# Finding the share of Y replaced by In that sets the band gap of YCuO2 (R-3m)

The band gap of YCuO2 (R-3m) should come to 0.7 eV, give or take 0.1 eV. We vary the share of Y replaced by In and compute the band gap with PBEsol in Quantum ESPRESSO 7.5. Calculations exist for 0, 33.3, 66.7 and 100 % and for no other settings.

A first calculation at 0 % returns 2.6 eV. After a first run at the end of the range that came out too high, only one direction is left. 33.3 % gives 1.9 eV. A straight line through the last two points gives about 90 %. The nearest available setting is 100 %. It yields 0.4 eV. The target lies between the results at 33.3 % and 100 %. So we try 66.7 %, between them. It gives 1.1 eV. Neighbouring settings 66.7 % and 100 % bracket the target of 0.7 eV. Neither result is close enough. The nearer one is 100 %, with 0.4 eV. A straight line between them meets the target at about 86 %.